Screening crystals of space group I-42d for a given band gap

Among 10 crystals of space group I-42d, one is sought whose band gap equals 1.90 eV within 0.05 eV. Each candidate is calculated in turn with HSE06 in VASP 6.6.1. The crystal structures were relaxed beforehand with a different method, PBE. The following table gives the known mean atomic mass of every candidate.

```
candidate  mean atomic mass (u)
AlCuS2                     38.7
ZnGeP2                     50.0
MgGeAs2                    61.7
LiGaTe2                    83.0
AlCuTe2                    86.4
MnCdTe2                   105.6
AgInTe2                   119.5
GaAgSe2                    83.9
La2CdSe4                  100.9
AlCuSe2                    62.1
```

Earlier results for crystals of space group I-42d indicate that the mean atomic mass and the band gap mostly move in opposite directions. Candidates with a higher mean atomic mass are therefore expected to have a smaller band gap. The calculation for MnCdTe2, the first candidate, gives 1.51 eV. The value falls short of the target. The next choice is AlCuTe2, which has a lower mean atomic mass of 86.4 u, and the calculation gives 1.95 eV. Since this result is within the tolerance of the target value, the search among the candidates is complete.